This entry documents a search among 10 crystals that contain aluminium for a band gap of 8.7 eV (tolerance 0.1 eV), evaluating candidates individually with r2SCAN+rVV10 in VASP. All calculations start from structures previously relaxed with PBEsol.

Listed below is the mean atomic mass of each candidate, which is known beforehand.

```json
[
  {"candidate": "CaLiAlF6 (P-31c)", "mean atomic mass (u)": 20.89},
  {"candidate": "TaAlP2Cl2 (P2/m)", "mean atomic mass (u)": 56.80},
  {"candidate": "V2AlC (P6_3/mmc)", "mean atomic mass (u)": 35.22},
  {"candidate": "GaAlAs2 (R3m)", "mean atomic mass (u)": 61.64},
  {"candidate": "TiNb2Al9 (C2/m)", "mean atomic mass (u)": 39.71},
  {"candidate": "TaAl7CuW2 (Cm)", "mean atomic mass (u)": 72.82},
  {"candidate": "ZnAlInO4 (R3m)", "mean atomic mass (u)": 38.74},
  {"candidate": "AlGaB2N4 (P3m1)", "mean atomic mass (u)": 21.79},
  {"candidate": "Al2GaInN4 (Cm)", "mean atomic mass (u)": 36.82},
  {"candidate": "TiAlCoCu (P4mm)", "mean atomic mass (u)": 49.33}
]
```

In earlier results for crystals that contain aluminium, the band gap was mostly smaller when the mean atomic mass was higher. This tendency is used to select among the candidates.

1. For TaAlP2Cl2, the first crystal calculated, the band gap is 0.0 eV.
2. Since the result is below target, CaLiAlF6 is chosen for its lower mean atomic mass of 20.89 u. It gives 8.7 eV.

The search therefore ends with this crystal, having required two runs in total.